The question here is which of 12 crystals of three elements has a maximum zone-centre phonon frequency without LO shift of 510.7 cm⁻¹, within 40.0 cm⁻¹. The maximum zone-centre phonon frequency without LO shift is calculated one candidate at a time with PBE in VASP 6.6.1.

The table below lists the mean nearest-neighbour distance of each candidate, taken from earlier calculations.

| candidate | mean nearest-neighbour distance (Å) |
|---|---|
| SiGe3O8 (C2/m) | 1.84 |
| ZrWC2 (P-6m2) | 2.23 |
| ScAlAu (half-Heusler) | 2.74 |
| Na2CdGe (F-43m) | 3.07 |
| LiBC (P6_3/mmc) | 1.85 |
| Ti2N2O (Cmc2_1) | 1.86 |
| Hf3PtS8 (R-3m) | 2.49 |
| TiAlAg (P3m1) | 2.84 |
| Na4B2O5 (C2/c) | 1.74 |
| Al2PN (R-3m) | 2.23 |
| GeSnO4 (P2_1/c) | 1.94 |
| NaAu3O2 (P-3m1) | 2.31 |

Among crystals of three elements, the maximum zone-centre phonon frequency without LO shift has mostly been found to decrease as the mean nearest-neighbour distance becomes larger in earlier results, so this helped decide which candidate to try next. The first candidate is GeSnO4, and its maximum zone-centre phonon frequency without LO shift comes out as 740.3 cm⁻¹. Since the result is above the target, a crystal with a larger mean nearest-neighbour distance is chosen next. This is ZrWC2, whose mean nearest-neighbour distance is 2.23 Å, and it gives 726.0 cm⁻¹. The value is too high. The next choice is therefore NaAu3O2, which has a larger mean nearest-neighbour distance of 2.31 Å, and its result is 523.4 cm⁻¹. Since this lies within the tolerance, this crystal is the one being searched for.